Among 13 crystals that contain gallium, which one comes to a formation energy of −0.80 eV/atom, within 0.02 eV/atom? To find out, r2SCAN+D3(BJ) calculations are run in VASP 6.6.1, one crystal at a time.

For each candidate, the mean nearest-neighbour distance is already available from earlier work. The table lists them.

```
candidate	structure	mean nearest-neighbour distance (Å)
NaGaS2	P-6m2	2.4513
GaSb3Te2S4	Cm	2.5867
Ga6Te7Se2	C2/m	2.6343
Ga2Ge4O11	P-1	1.7493
GaSbTe2Se	R3m	2.8345
Ga5InS6	Cm	2.3403
Ga2In2Se3S	Cm	2.5079
NbGaTe2Se2	P-6m2	2.7011
Ga2SeS	R3m	2.3931
GaN	P4_2/mnm	1.9149
Ga2TeS2	I4_1md	2.3409
GaInTeSe2	P3m1	2.7063
AlGa2BAs4	Pmm2	2.1864
```

The choice is guided by a trend seen earlier for crystals that contain gallium. Those with a larger mean nearest-neighbour distance mostly show a higher formation energy.

We start with Ga6Te7Se2. Its formation energy comes out as −0.29 eV/atom. The result is too high. We move to a crystal with a smaller mean nearest-neighbour distance, Ga2TeS2 (2.3409 Å), which gives −0.73 eV/atom. The linear estimate from the last two results is a mean nearest-neighbour distance of about 2.2942 Å. The closest remaining candidate is Ga5InS6 (2.3403 Å). It gives −0.80 eV/atom. That matches the target −0.80 eV/atom within the tolerance, and the search ends after three runs.